# The mean nearest-neighbour distance of In2Ni6BiSb (Pmm2) as a function of biaxial strain in the (100) plane

In this example, runs with PET-OMat-S in UPET are made at different settings of biaxial strain in the (100) plane until the mean nearest-neighbour distance of In2Ni6BiSb (Pmm2) lies within 0.0020 Å of 2.5434 Å. Calculations are available only at the following settings: -1, -0.5, 0, +0.5 and +1 %.

We begin at 0 %, which yields 2.5272 Å.
The current value is too low, and stretching a crystal usually moves its atoms apart. Accordingly, +1 % is chosen next. It gives 2.5426 Å.
This is within the tolerance, so the search ends.